The strain along [110] under uniaxial stress is sought at which Si (I4_1/amd) has a minimum optical phonon frequency of 121.3 cm⁻¹, within 0.8 cm⁻¹, using calculations with PBEsol in VASP. Runs could be performed at -2.4, -1.2, 0, +1.2 and +2.4 % and at no other settings.

The initial run at -1.2 % yields 132.0 cm⁻¹. Since the value is too high and one run leaves the direction open, the next run is at +1.2 %, giving 123.3 cm⁻¹. The step moved toward the target without reaching it. Going further, to +2.4 %, gives 119.5 cm⁻¹. The search ends without a match. The settings +1.2 % and +2.4 % are neighbours whose results bracket the target of 121.3 cm⁻¹, though both miss the tolerance. The closest result is that of +2.4 %, at 119.5 cm⁻¹, and a linear estimate puts the target at about +1.8 %.